### Selection by lattice parameter a within a set of crystals of space group Im-3m that contain germanium

The aim was to find, among 15 crystals of space group Im-3m that contain germanium, a crystal whose lattice parameter a equals 8.302 Å to within 0.100 Å. Each candidate was calculated in turn using PET-OMat-S in UPET.

The following table gives the known mean atomic mass of each candidate.

\begin{tabular}{lr}
\hline
candidate & mean atomic mass (u) \\
\hline
Ti4Ni7Ge6 & 61 \\
InNi4Ge3 & 71 \\
Co4SiGe3 & 60 \\
AlNi4Ge3 & 60 \\
Zr4Ni7Ge6 & 71 \\
Al3Ni4Ge & 49 \\
Ti4Pd7Ge6 & 81 \\
Ti4Co7Ge6 & 61 \\
TiNi4Ge3 & 63 \\
Co4Si3Ge & 49 \\
Zr4Ir7Ge6 & 126 \\
Ti4Ir7Ge6 & 116 \\
Zr4Co7Ge6 & 71 \\
GaNi4Ge3 & 65 \\
Hf4Pt7Ge6 & 148 \\
\hline
\end{tabular}

Among crystals of space group Im-3m that contain germanium, earlier results show that a higher mean atomic mass generally goes with a larger lattice parameter a. This trend guided the choice of candidates.

The search started with Zr4Ni7Ge6, yielding 7.937 Å.

Since the value was too low, Ti4Pd7Ge6 was calculated next, its mean atomic mass of 81 u being higher. The result was 8.163 Å.

With the result below the target, the search moved to Ti4Ir7Ge6, whose mean atomic mass is higher at 116 u, and obtained 8.073 Å.

The calculation for Ti4Ir7Ge6 moved the result in the wrong direction, showing that other factors besides the mean atomic mass play a part. The search went on. To raise the value, a candidate with a higher mean atomic mass was selected. Zr4Ir7Ge6, with 126 u, gave 8.236 Å.

Zr4Ir7Ge6, at 8.236 Å, fulfils the criterion, and the search concluded after four runs.